At which pressure does the volume per atom of TiPbS3 (cubic perovskite) come to 21.121 Å³, to within 0.070 Å³? This question is addressed through PET-OMat-S calculations carried out in UPET 0.3.1. The available settings are limited to 0, 1.5, 3 and 6 GPa, and calculations at intermediate values are not possible.

The initial run was made at 0 GPa and produced 21.746 Å³. The value obtained so far is too high. Since pressure lowers the volume per atom, the next run was made at 3 GPa, which gives 20.993 Å³. The target is bracketed by the runs at 0 GPa and 3 GPa. An intermediate setting, 1.5 GPa, gives 21.359 Å³. No setting was found. The settings 1.5 GPa and 3 GPa are neighbours, and their results enclose the target of 21.121 Å³, but each lies outside the tolerance. The result of 3 GPa, 20.993 Å³, is the closer one. By linear interpolation, the target corresponds to approximately 2.5 GPa.